**Minimum direct gap of Hf4Si2GeSnO16 (P-4m2) as a function of strain along [001] under uniaxial stress**

At which strain along [001] under uniaxial stress does the minimum direct gap of Hf4Si2GeSnO16 (P-4m2) reach 3.74 eV, within 0.01 eV? Calculations with PBEsol in VASP answer this. The runs are limited to -1.6, -0.8, 0, +0.8 and +1.6 %.

The search begins with a run at +1.6 %, which gives 3.53 eV. The first run sat at the edge of the available settings. Its value came out too low. All remaining candidates lie on one side, and 0 % is next. It yields 3.68 eV.

A straight line through the last two runs reaches the target at about -0.64 %. The nearest available setting is -0.8 %. It gives 3.74 eV. This is close enough to the target of 3.74 eV. The search is complete.

All runs described above are listed here in order.

| strain (%) | minimum direct gap (eV) |
|---|---|
| 1.6 | 3.53 |
| 0 | 3.68 |
| -0.8 | 3.74 |